The question is what biaxial strain in the (100) plane brings the band gap of ZrHf3O8 (Pmm2) to 4.333 eV, give or take 0.005 eV. It is settled by WC calculations in SIESTA 5.4.2. Crystal structures were relaxed with PBEsol before these calculations. Runs are possible only at 0, +0.75, +1.5 and +2.25 %.

Starting at +1.5 %, the value comes out at 4.290 eV.

That is too low, and one run does not show which way to go. A second run at +0.75 % gives 4.335 eV.

This lies close enough to the target of 4.333 eV, and the search stops after two runs.

Exactly 4.333 eV would lie at roughly +0.783 %, by interpolation between runs.